## Reaching a set strain normal to the plane in HfTiC (R3m) by changing the biaxial strain in the (0001) plane

For HfTiC (R3m), which biaxial strain in the (0001) plane brings the strain normal to the plane to 0.662 %, within 0.060 %? We calculate it with PBE, using VASP. The available runs are at -1, -0.5, +0.5 and +1 % only.

The first calculation is at +0.5 %, and it gives −0.291 %. So far the result is too low. The physics helps here: a crystal that is stretched in a plane usually gets thinner across it. Following that, we run −0.5 % and obtain 0.304 %. The linear estimate from the last two runs is about −1.10 %. The nearest setting we can use is −1 %: 0.622 %. The result matches 0.662 % within the tolerance, which ends the search after three runs.